**Which biaxial strain in the (001) plane brings BaCu2O2 (I4_1/amd) to the wanted band gap?**

We look for the biaxial strain in the (001) plane at which the band gap of BaCu2O2 (I4_1/amd) reaches 1.474 eV, within 0.010 eV, and answer this with r2SCAN calculations in VASP 6.6.1. At present the workflow accepts just the settings 0, +1, +2 and +3 %.

We start at 0 % and get 1.653 eV. At the outermost setting the first run gives a value that is too high. The remaining candidates all lie on one side, and the next run, with +1 %, gives 1.559 eV. The last two runs define a straight line that meets the target at roughly +1.9 %. We take +2 %, the nearest available setting, and obtain 1.471 eV. This lies within the tolerance, and the search closes after three runs.